## Screening crystals that contain arsenic by Young's modulus

Among 10 crystals that contain arsenic, we look for one with a Young's modulus of 141.87 GPa ± 4.00 GPa. Candidates are calculated one by one with PET-OMat-S in UPET 0.3.1.

Known mean nearest-neighbour distances of the candidates, from earlier calculations:

```
candidate      structure  mean nearest-neighbour distance (Å)
AlGa2In2As2P3         Cm                               2.4448
Al3In5Sb6As2          Pm                               2.6802
Be2Ge2As3P            Pm                               2.2866
In3SbAs2            P3m1                               2.7225
CaBe2AsP            C2/m                               2.3954
Al4In4Bi4As3P       Imm2                               2.6174
FeRhBiAs            P3m1                               2.5715
Na2PdAs2            Cmcm                               2.7312
Al4In4AsN7          P3m1                               2.0105
Nb4AsP3               C2                               2.5558
```

Earlier results for crystals that contain arsenic show that those with a larger mean nearest-neighbour distance mostly have a lower Young's modulus. This guides the choice. Be2Ge2As3P is calculated first and gives 115.41 GPa. The result is below the target. A smaller mean nearest-neighbour distance is needed, so Al4In4AsN7 (2.0105 Å) comes next and gives 144.08 GPa. With this result the target 141.87 GPa is met, and this crystal is the answer.